Which of 13 films that contain silicon has an ionisation energy of 6.30 eV, within 0.20 eV? The ionisation energy is calculated for one candidate at a time with RPBE in VASP. All calculations start from structures previously relaxed with PBEsol.

Earlier calculations give the band gap of each candidate:

| candidate | crystal structure | film | band gap (eV) |
|---|---|---|---|
| Si3N4(0001) | P6_3/m | 4.4 Å | 1.268 |
| SiGeO4(001) | P2_1 | 21.1 Å | 2.761 |
| SiGeSn2(11-20) | R3m | 6.4 Å, H-capped | 1.245 |
| Si3Ge(11-20) | R3m | 5.8 Å, H-capped | 1.540 |
| HfNiSi(110) | half-Heusler | 4.0 Å | 0.227 |
| SiC(10-10) | P6_3mc | 10.7 Å, H-capped | 2.591 |
| Ca4SiGe(101) | P4/mmm | 16.4 Å | 0.623 |
| WSiO4(110) | I4_1md | 8.7 Å | 0.400 |
| Al4SiO8(001) | C2/m | 14.8 Å | 2.711 |
| BaSiN2(001) | Cmce | 11.3 Å | 1.916 |
| ZnSiAs2(110) | I-42d | 7.9 Å | 0.581 |
| SiGe(010) | Imm2 | 19.4 Å, H-capped | 0.429 |
| SiO2(0001) | P3_221 | 5.5 Å | 3.628 |

For films that contain silicon, previous results link a larger band gap to a higher ionisation energy in most cases, which informs the next choice.

1. The first candidate is Si3N4(0001), with a calculated ionisation energy of 5.72 eV.
2. Too low. The next choice is BaSiN2(001), whose band gap is larger at 1.916 eV. It yields 3.11 eV.
3. Contrary to the rule of thumb, BaSiN2(001) is further from the target than the previous candidate. The band gap is not the only factor. Since the value is below the target, a candidate with a larger band gap follows: SiO2(0001), at 3.628 eV. Result: 8.14 eV.
4. Linear estimate: band gap about 3.002 eV. Nearest remaining candidate: SiGeO4(001), at 2.761 eV. Result: 7.91 eV.
5. Too high. The next choice is SiC(10-10), whose band gap is smaller at 2.591 eV. It yields 4.95 eV.
6. The value is below the target, so Al4SiO8(001) comes next. Its band gap, 2.711 eV, is larger, and its result is 6.40 eV.

This is the crystal sought, and the search ends.